## Finding the strain along [1-100] under uniaxial stress that gives SiC (R3m) a chosen effective electron mass

PBEsol calculations in VASP are used to find the strain along [1-100] under uniaxial stress at which the effective electron mass of SiC (R3m) equals 0.44 mₑ to within 0.01 mₑ. Runs are available at 0, +1.5, +3 and +4.5 % and at no other settings.

We begin at 0 % and obtain 0.51 mₑ.
With the first run at a limit of the range and its value too high, the remaining choices all lie on one side. The run at +3 % yields 0.41 mₑ.
Drawing a straight line through the last two points puts the target near +2.1 %. We run the closest available setting, +1.5 %, and obtain 0.43 mₑ.
This is within the tolerance, so the search is complete.